## Screening films with (100) faces by their work function

The task is to find, among 9 films with (100) faces, a crystal whose work function is 4.228 eV, allowing a deviation of 0.030 eV. We calculate the candidates one after another with PBE in CP2K. We start from earlier calculations, which provide the mean nearest-neighbour distance of each candidate. The following table summarizes them.

```
candidate	crystal structure	film	mean nearest-neighbour distance (Å)
WSiGe(100)	I4mm	9.8 Å	2.6097
ZrGa3(100)	I4/mmm	9.7 Å	2.7700
Nb2ReMo2(100)	–	13 Å, Re at the surface	2.6316
ZrSiS(100)	P4/nmm	16.0 Å	2.5785
CdPtPb(100)	P4/nmm	7.1 Å	2.7974
NiSi(100)	Pmmn	9.0 Å	2.3143
Ni3Pd5Pt2Ge10(100)	–	9 Å, Pt at the surface	2.4744
LaPdRuSn2(100)	I-4m2	4.5 Å	2.6457
Li2Au5(100)	C2/m	9.4 Å	2.7348
```

To choose among the candidates, we can draw on earlier results for films with (100) faces. In these, crystals with a larger mean nearest-neighbour distance mostly have a smaller work function.

The first candidate is WSiGe(100), with a calculated work function of 4.855 eV. Since the value is too high, the next candidate should have a larger mean nearest-neighbour distance. We take CdPtPb(100) (2.7974 Å) and find 3.976 eV. Assuming a straight line through the two most recent points, the target should correspond to a mean nearest-neighbour distance of about 2.7436 Å. We therefore calculate Li2Au5(100), whose mean nearest-neighbour distance of 2.7348 Å is closest, and obtain 4.236 eV. Since the value lies within the tolerance, this is the crystal we set out to find. In total the search required three runs.